This search targets a minimum direct gap of 3.19 eV (within 0.01 eV) for ZrTiO4 (Pmn2_1), varying the strain along [100] under uniaxial stress. All runs use PBEsol in CP2K 2026.2. The crystal structures were relaxed beforehand with PBE. Runs can be performed at 0, +1, +2 and +3 %, but not at any intermediate setting.

The first calculation, at 0 %, yields 3.25 eV.

The first run used an end setting of the range and gave a value that is too high, so only settings on one side remain. We therefore continue with +2 %, which gives 3.19 eV.

That result meets the target of 3.19 eV within the tolerance, and we stop after two runs.